We look for the biaxial strain in the (010) plane that brings the band gap of Al3InO6 (Cm) to 3.700 eV, to within 0.010 eV, with r2SCAN calculations run in VASP. Calculations are limited to the settings 0, +0.8, +1.6 and +2.4 %.

A first calculation at 0 % yields 3.997 eV. Since the first run, at an extreme setting, came out too high, the search can only move in one direction. +0.8 % is next and yields 3.902 eV.

A straight line through the last two results points to roughly +2.50 %. We take +2.4 %, the nearest setting available, and get 3.704 eV. That meets the target 3.700 eV within the tolerance. Search complete after three runs.